Target: a maximum atomic spin moment of 0.742 μB for SrRuO3 (I4/mcm), within 0.020 μB. Setting varied: strain along [110] under uniaxial stress. Method: LDA in GPAW 26.7.0. Values are available at -1.2, 0, +1.2 and +2.4 %. Other settings have no entries.

Run 1 is at +2.4 %. The result is 0.403 μB.

The first result, from an end setting, was too low. Settings on one side are all that is left. We try +1.2 % next. The result is 0.481 μB.

The direction is right, but the step was too small. A run at -1.2 % gives 0.743 μB.

That is within the tolerance. In total the search took three runs.